PBEsol calculations in VASP 6.6.1, done one candidate at a time, are used to find which of 9 crystals of three elements has a density within 0.200 g/cm³ of 5.182 g/cm³.

Each candidate is listed with its mean atomic mass, which is known beforehand.

| candidate | mean atomic mass (u) |
|---|---|
| RbB3C5 (Amm2) | 20 |
| Ge2SnSe3 (Immm) | 83 |
| PdPtAs4 (C2) | 100 |
| LaGa2Rh3 (P6/mmm) | 98 |
| SrIn2H2 (P-3m1) | 64 |
| Zn2AuPd (Heusler) | 109 |
| Cd5Te4Se (I-4) | 115 |
| FeCo2Pd3 (Pmm2) | 82 |
| YSc3As4 (R-3m) | 65 |

For crystals of three elements, earlier results suggest that the density is mostly higher where the mean atomic mass is higher. We use this as a guide.

We start with RbB3C5, which gives 2.209 g/cm³. The value is too low. YSc3As4, whose mean atomic mass is higher at 65 u, comes next and gives 5.218 g/cm³. That is within the tolerance, so the search ends with this crystal.